Si3Sn (P3m1): thickness of a hydrogen-capped film with (11-20) faces needed for a given band gap

Target: band gap of 2.36 eV for Si3Sn (P3m1), within 0.08 eV. Setting to vary: thickness of a hydrogen-capped film with (11-20) faces. Calculations with r2SCAN in VASP 6.6.1. Settings are limited to 4, 6, 8 and 10 Å. Other values cannot be run.

Initial setting 8 Å. Got 1.75 eV. Value too low so far. Direction unknown, so tried 6 Å. Got 2.31 eV. This is within the tolerance of the target. The search ends.